**Which of the films that contain aluminium reaches the target band gap**

We ask which of 12 films that contain aluminium has a band gap of 1.751 eV, within 0.100 eV, and calculate the band gap one candidate at a time with LDA in Quantum ESPRESSO. Earlier calculations give the mean nearest-neighbour distance of each candidate, as the table lists.

| candidate | crystal structure | film | mean nearest-neighbour distance (Å) |
|---|---|---|---|
| AlRu(110) | CsCl type | 10.5 Å | 2.54 |
| TiAl2(010) | Cmmm | 17.9 Å | 2.68 |
| Sc2AlN3(001) | Cmcm | 6.5 Å | 2.06 |
| Al2CO(11-20) | P-6m2 | 5.1 Å | 1.92 |
| ScAlN2(110) | P4/mmm | 10.7 Å | 2.06 |
| AlGaInN3(001) | P2_1 | 14.6 Å | 1.90 |
| AlGaO3(100) | C2/m | 11.5 Å | 1.83 |
| Al2O3(100) | C2/m | 17.0 Å | 1.78 |
| AlGaRu2(110) | – | 8 Å, Ga at the surface | 2.54 |
| CaZrAl2Pb2(100) | I4mm | 6.4 Å | 2.93 |
| ZrAlRu2(110) | – | 8 Å, Zr at the surface | 2.56 |
| GaAl3As4(11-20) | R3m | 10.0 Å | 2.42 |

Earlier work on films that contain aluminium shows the band gap mostly falling as the mean nearest-neighbour distance rises, so candidates with a larger mean nearest-neighbour distance are expected to have a smaller band gap. For CaZrAl2Pb2(100), the first candidate, we obtain a band gap of 0.000 eV. The result falls short of the target. We therefore pick GaAl3As4(11-20), whose mean nearest-neighbour distance is smaller at 2.42 Å, and obtain 0.676 eV. Since the value lies below the target, we choose a smaller mean nearest-neighbour distance and calculate Sc2AlN3(001) (2.06 Å), which gives 0.643 eV. The rule of thumb fails for Sc2AlN3(001), whose result moves away from the target, showing that the mean nearest-neighbour distance does not settle everything. The search proceeds. Since the value lies below the target, we choose a smaller mean nearest-neighbour distance and calculate Al2O3(100) (1.78 Å), which gives 4.456 eV. A linear estimate from the last two results suggests a mean nearest-neighbour distance of about 1.98 Å. Among those left, Al2CO(11-20) is closest with 1.92 Å. Its result is 1.804 eV. That matches the target of 1.751 eV, and the search stops after five runs.